**Dependence of the effective hole mass of K2Sn2Se5 (C2/c) on the biaxial strain in the (010) plane**

At what biaxial strain in the (010) plane does the effective hole mass of K2Sn2Se5 (C2/c) come to 0.906 mₑ, within 0.006 mₑ? To find out, calculations were run with PBEsol in VASP. Calculations are available only at the settings -1, 0, +1 and +2 %.

Starting at 0 %, the calculation produces 0.869 mₑ. Since the result is too low and its dependence on the setting is not yet known, a second calculation is made at -1 %, giving 0.843 mₑ.

A straight line through the last two runs reaches the target at about +1.4 %. The nearest available setting is +1 %, which gives 0.905 mₑ. This meets the target of 0.906 mₑ within the tolerance, and the search concludes after three runs.